**The density as a selection criterion for crystals of the CdI2 type**

Which of 11 crystals of the CdI2 type has a density of 3.40 g/cm³, within 0.20 g/cm³? The density is calculated for one candidate at a time with PBE+D3(BJ) in VASP. The mean atomic mass of each candidate is already known and is listed below.

| candidate | mean atomic mass (u) |
|---|---|
| BaSi2 | 64.5 |
| PtS2 | 86.4 |
| AgI2 | 120.6 |
| Ta2C | 124.6 |
| WSe2 | 113.9 |
| SiC2 | 17.4 |
| ZrSe2 | 83.1 |
| HfO2 | 70.2 |
| SiO2 | 20.0 |
| PdTe2 | 120.5 |
| TiS2 | 37.3 |

In earlier results for crystals of the CdI2 type, those with a higher mean atomic mass mostly also had a higher density. This trend is used to decide which candidate to try next.

The first candidate is BaSi2, with a density of 4.34 g/cm³. Because the last result exceeds the target, TiS2 is taken next for its lower mean atomic mass of 37.3 u. Its result is 3.45 g/cm³. That is within the tolerance, so this is the crystal the search was meant to find.